**How to pick, from oxygen-doped crystals that contain nitrogen, a crystal with a given change in volume per atom**

This search asks which of 11 oxygen-doped crystals that contain nitrogen reaches a change in volume per atom of -0.756 %, with a tolerance of 0.040 %. The calculations use PBEsol in Quantum ESPRESSO and treat the candidates one by one.

The table below lists the distance to the site's neighbours of all candidates, taken from calculations done earlier.

\begin{tabular}{lrrr}
\hline
candidate & crystal structure & defect & mean distance to neighbours (Å) \\
\hline
YSc2AlN4 & Cm & O-doped, cell of 32 atoms & 2.29 \\
InAlN2 & P3m1 & O-doped, cell of 36 atoms & 2.11 \\
ZnGeN2 & R3m & O-doped, −0.8\% biaxial strain in the (0001) plane, cell of 28 atoms & 2.00 \\
Si2GeN4 & Cc & O-doped, cell of 28 atoms & 1.86 \\
TiMoN2 & P-3m1 & O-doped, cell of 36 atoms & 2.18 \\
CrMo3CN3 & P3m1 & O-doped, cell of 32 atoms & 2.21 \\
Ti2N & P4\_2/mnm & O-doped, cell of 24 atoms & 2.07 \\
Si3N4 & I-43d & O-doped, cell of 28 atoms & 1.82 \\
Sc4AlN5 & R-3m & O-doped, cell of 40 atoms & 2.24 \\
WMoN2 & P6\_3/mmc & O-doped, cell of 32 atoms & 2.23 \\
TaNbCN & P3m1 & O-doped, cell of 36 atoms & 2.25 \\
\hline
\end{tabular}

Earlier work on oxygen-doped crystals that contain nitrogen shows a trend that helps here, since a larger distance to the site's neighbours tends to come with a smaller change in volume per atom. Following this trend, we can pick the next candidate more sensibly.

A first calculation for O-doped ZnGeN2 gives 0.283 %.

This is too high, so we next try a crystal with a larger distance to the site's neighbours: O-doped YSc2AlN4, whose distance to the site's neighbours is 2.29 Å. It gives -0.745 %.

So this is the crystal we were looking for, with a result close enough to -0.756 %. The search took two runs.